We wish to identify which of 13 crystals that contain zirconium comes within 0.050 eV of a minimum direct gap of 1.311 eV. Each candidate is calculated separately in FLEUR MaX-R8.1 with LDA (VWN). These calculations start from crystal structures that had been relaxed with PBE+D3(BJ). Before we begin, we collect the known values of mean atomic mass for all candidates in a table.

| candidate | structure | mean atomic mass (u) |
|---|---|---|
| ZrNCl | R-3m | 46.9 |
| ZrPtS4 | C2/m | 69.1 |
| Zr2BrN2Cl | Pmm2 | 54.3 |
| ZrZnI6 | R3 | 114.8 |
| Zr2SeS3 | P3m1 | 59.6 |
| ZrHfS4 | P2/m | 66.3 |
| Zr2PtSnS8 | C2/m | 62.7 |
| ZrSnSeS3 | P3m1 | 64.2 |
| ZrSeS | P3m1 | 67.4 |
| ZrSeS | P-3m1 | 67.4 |
| ZrHfO4 | P-3m1 | 55.6 |
| ZrHf3S8 | C2/m | 73.6 |
| ZrSn4S10 | P-3m1 | 59.1 |

It helps to know a trend seen in earlier results for crystals that contain zirconium: a higher mean atomic mass usually comes with a smaller minimum direct gap. We rely on this trend when picking candidates.

1. The first candidate is Zr2SeS3, with a calculated minimum direct gap of 0.932 eV.
2. This is too low, so we next choose a crystal with a lower mean atomic mass: Zr2BrN2Cl, whose mean atomic mass is 54.3 u. It gives 1.740 eV.
3. The last two results define a straight line, which reaches the target at a mean atomic mass of approximately 57.1 u. The remaining candidate nearest to this is ZrHfO4, with 55.6 u, and it gives 4.293 eV.
4. This is a step in the wrong direction, although the rule of thumb suggested otherwise. The mean atomic mass is clearly not all that counts, as the case of ZrHfO4 shows. Since the value is too high, the next candidate should have a higher mean atomic mass. We take ZrSn4S10 (59.1 u) and find 1.292 eV.

This crystal therefore meets the target of 1.311 eV, and the search is complete. It took four runs.